This section looks for one among 13 crystals with the rock-salt structure with a band gap of 3.325 eV, within 0.200 eV. Candidates are calculated one at a time with G0W0@PBEsol in VASP 6.6.1. The structures used here come from an earlier relaxation with PBE.

The following table gives the mean atomic mass of every candidate. This property is known in advance.

```
candidate  mean atomic mass (u)
BaO                          77
PbS                         120
BaS                          85
LiH                           4
BaSe                        108
ZnO                          41
KF                           29
CaO                          28
BaTe                        132
NaH                          12
GeTe                        100
PbSe                        143
NaBr                         51
```

Among crystals with the rock-salt structure, the mean atomic mass and the band gap mostly move in opposite directions. So a higher mean atomic mass points to a smaller band gap. This guides the next choice.

The first candidate is NaH. Its band gap comes out as 5.968 eV.

Since this is too high, NaBr is chosen next. Its mean atomic mass, 51 u, is higher. It gives 6.540 eV.

The result for NaBr goes the wrong way. The mean atomic mass is therefore not the only factor. The search continues. As the last result was too high, the search moved to a higher mean atomic mass and took BaSe (108 u), giving 3.219 eV.

This is the crystal that was looked for. The search ends here.